We seek the biaxial strain in the (001) plane at which MgAuSb (half-Heusler) attains a strain normal to the plane of -2.318 % to within 0.300 %, determining it through PBEsol calculations in VASP. In practice this question can only be addressed at -2, -1, +1 and +2 %, since these are the only settings at which runs are possible.

The search begins at -2 %, where the result is 2.638 %. The result so far was too high, and since a crystal that is stretched in a plane usually gets thinner across it, the next run used +1 %, which gave -1.271 %. A linear estimate based on the two latest runs gives roughly +1.8 %, and the calculation at the closest available setting, +2 %, returns -2.472 %. This value is within the tolerance of the target, so no further runs were needed, and the search was complete after three runs.